Which of 11 films that contain gallium has a minimum direct gap of 0.470 eV, within 0.070 eV? The minimum direct gap is calculated with r2SCAN in the unnamed code, one candidate at a time.

The table lists the mean nearest-neighbour distance of every candidate, as known from earlier calculations.

```
candidate	crystal structure	film	mean nearest-neighbour distance (Å)
GaInP2(11-20)	P3m1	6.0 Å	2.382
GaAlN2(11-20)	R3m	6.3 Å	1.838
Al6GaIn2N9(11-20)	–	10 Å, Ga at the surface	1.892
GaIn4Sb5(100)	I-4m2	7.0 Å	2.784
GaN(110)	zinc blende	6.4 Å	1.882
AgGaS2(110)	I-42d	6.0 Å	2.283
GaCuO2(11-20)	R-3m	8.9 Å	1.863
AlGaPN(11-20)	R3m	10.3 Å	1.941
Ga10Hg5Te4Se6(010)	–	9 Å, Te at the surface	2.611
Ga3As2P(100)	Imm2	7.9 Å	2.369
GaCdSbSe(11-20)	R3m	10.8 Å	2.540
```

Earlier results for films that contain gallium show that those with a larger mean nearest-neighbour distance mostly have a smaller minimum direct gap. This guides the choice.

1. For GaN(110), tried first, the minimum direct gap comes out at 2.106 eV.
2. To come down, the search turns to a larger mean nearest-neighbour distance: Ga10Hg5Te4Se6(010) (mean nearest-neighbour distance 2.611 Å) yields 0.789 eV.
3. Too high. Next is GaIn4Sb5(100), whose mean nearest-neighbour distance is larger (2.784 Å). Result: 0.487 eV.

The result meets 0.470 eV within the tolerance, and this crystal is the one looked for.